For HfO2 (P4_2/nmc), the biaxial strain in the (001) plane that brings the maximum zone-centre phonon frequency without LO shift to 720.58 cm⁻¹ within 3.00 cm⁻¹ was sought through calculations with PET-OMAD-S in UPET 0.3.1. Calculations can be performed only at the following settings: -3, -2, -1 and 0 %.

The first run, at 0 %, gave 654.28 cm⁻¹.
Since the first run, at the outermost setting, gave too low a value, only one direction was left open. Accordingly, -1 % was examined next, and 675.78 cm⁻¹ was obtained.
By a linear estimate, the target is reached at about -3.1 %. The run at the nearest setting, -3 %, yielded 720.20 cm⁻¹.
The value agrees with the target of 720.58 cm⁻¹ within the tolerance, and the search was therefore stopped after three runs.

All runs are summarized below in chronological order.

| strain (%) | max. phonon at Γ, no LO shift (cm⁻¹) |
|---|---|
| 0 | 654.28 |
| -1 | 675.78 |
| -3 | 720.20 |